Locating a target transverse speed of sound among crystals that contain silicon

To find a crystal among 13 crystals that contain silicon whose transverse speed of sound is 3.9 km/s, within 0.1 km/s, we run SevenNet-0 calculations in SevenNet for one candidate at a time. Earlier calculations give the mean nearest-neighbour distance for every candidate, as listed in the following table.

```
candidate        structure  mean nearest-neighbour distance (Å)
Sc2AlGaSiO8             Cm                               1.8821
Pd2Si         antifluorite                               2.4871
Cd2SiGeP4              I-4                               2.3604
Zr3NiSi4                Pm                               2.4811
ZnSiN2                 R3m                               1.7971
SiGe2SnO8             Cmmm                               1.8784
Ti2Pd2SiGe          Pmn2_1                               2.5239
Si2GeSn3Se12            P1                               2.4013
Ni3RuSi4                R3                               2.3764
CoPt3Si4            P2_1/m                               2.3807
ScIrSi3               I4mm                               2.4634
SiO2                Pna2_1                               1.6240
Ti2CoNi2Si4           P3m1                               2.3570
```

The choice is guided by a trend seen in earlier results for crystals that contain silicon: a larger mean nearest-neighbour distance mostly comes with a lower transverse speed of sound.

The first candidate is Cd2SiGeP4, and its transverse speed of sound comes out as 2.3 km/s. The value lies below the target, so the next candidate should have a smaller mean nearest-neighbour distance. We choose Sc2AlGaSiO8 (1.8821 Å) and obtain 3.8 km/s. It matches the target of 3.9 km/s, and the search stops with this crystal.